**Strain along [11-20] under uniaxial stress and the maximum zone-centre phonon frequency without LO shift of SiC (P6_3mc)**

Calculations with MACE-MPA-0 in MACE 0.3.16 are used to determine the strain along [11-20] under uniaxial stress at which SiC (P6_3mc) has a maximum zone-centre phonon frequency without LO shift of 882.59 cm⁻¹, within 0.50 cm⁻¹. Calculations are available only at -2, -1, 0, +1 and +2 %, so the question can be answered only for these settings.

Starting at 0 %, the calculation returns 877.87 cm⁻¹. Because the value falls short of the target and one run gives no direction, the next calculation is made at +1 %, with the result 875.19 cm⁻¹. From a straight line through the latest two points, the target is expected at about -1.8 %. The next run therefore uses -2 %, the closest available setting, and yields 882.61 cm⁻¹. Since the target of 882.59 cm⁻¹ is met within the tolerance, the search stops here.